Which biaxial strain in the (11-20) plane gives Ta2Nb3MoC6 (P3m1) a mean nearest-neighbour distance of 2.159 Å? A result within 0.003 Å counts as a hit. Runs are made with PET-OMat-S in UPET. Only a fixed set of settings is available. These are -3, -2, -1 and 0 %.

A first run at 0 % gives 2.219 Å. The last result was too high. The next step follows from the fact that stretching a crystal usually moves its atoms apart. We therefore try -2 %. The run gives 2.181 Å. Draw a straight line through the last two results. It meets the target near -3.2 %. The closest setting we can use is -3 %, which gives 2.159 Å. The value lies within the tolerance. We stop after three runs.